At which biaxial strain in the (100) plane does the strain normal to the plane of Hf2TiNbN4 (Pmmm) reach 0.883 %, within 0.200 %? Calculations with PBEsol in Quantum ESPRESSO 7.5 answer this. Calculations can be done for -2, -1, +1 and +2 % and for no other setting.

First run: at +2 %, the value is -1.395 %.

So far the result is too low. Since a crystal that is stretched in a plane usually gets thinner across it, the next run uses +1 %. The result is -0.730 %.

By a linear estimate, the target lies at about -1.4 %. The next run is at -1 %, the nearest available setting. It yields 0.800 %.

The tolerance is met, so the search ends. It took three runs in total.